The aim was to find, among 15 crystals that contain aluminium, a crystal whose shear modulus is 69.7 GPa to within 4.0 GPa. Each candidate was calculated separately using PET-OMat-S in UPET. Listed here is the formation energy of each candidate, as obtained in earlier calculations.

```
candidate          formation energy (eV/atom)
AlGaInP3 (P3m1)                        -0.393
MnAlNiPd (P4mm)                        -0.455
YAl10InN12 (P-1)                       -1.057
Sc6AlInN8 (P2/m)                       -1.552
Al5Co2Ru3 (C2/m)                       -0.628
Al3Co4Ge (Pmmm)                        -0.477
AlGa5As2P4 (P3m1)                      -0.259
AlAs (rock salt)                       -0.190
Al4SbAs2N (Pm)                         -0.389
Al4AgAu (Cccm)                         -0.088
Ta6Al7 (R-3m)                          -0.249
Al3FeNi3Cu (P4mm)                      -0.431
Al3AgPtRh (P4mm)                       -0.688
Ti3AlCu2 (P4/mmm)                      -0.181
Al3GaSbAs3 (R3m)                       -0.344
```

Among crystals that contain aluminium, a higher formation energy has generally gone together with a lower shear modulus in earlier results. The selection here is guided accordingly. The calculation for Al4AgAu, the first candidate, gives 20.3 GPa. Since the result is below the target, I chose a crystal with a lower formation energy, namely Al5Co2Ru3 (-0.628 eV/atom), which gave 106.7 GPa. A linear estimate from the last two results points to a formation energy near -0.397 eV/atom. The closest remaining candidate is AlGaInP3, at -0.393 eV/atom, which gives 39.7 GPa. A linear estimate from the last two points places the target near a formation energy of -0.498 eV/atom. The closest remaining candidate is Al3Co4Ge, at -0.477 eV/atom, which yielded 67.2 GPa. With this result, the crystal sought has been found, after four runs.